We want the strain normal to the plane of GaAlAs2 (P-4m2) to be -0.92 %, within 0.20 %. The question is which biaxial strain in the (001) plane gives this. Calculations with SCAN in GPAW answer it. Only the following settings can be computed: -2, -1, +1 and +2 %.

We start at +2 %. The result is -1.92 %. The value so far is too low. We know that a crystal that is stretched in a plane usually gets thinner across it. So the next setting is -1 %, on the side this points to. It gives 0.93 %. By a linear estimate, the target is reached at about +0.9 %. We take +1 %, the nearest setting. The run gives -0.95 %. This value is close enough to the target of -0.92 %. The search stops here.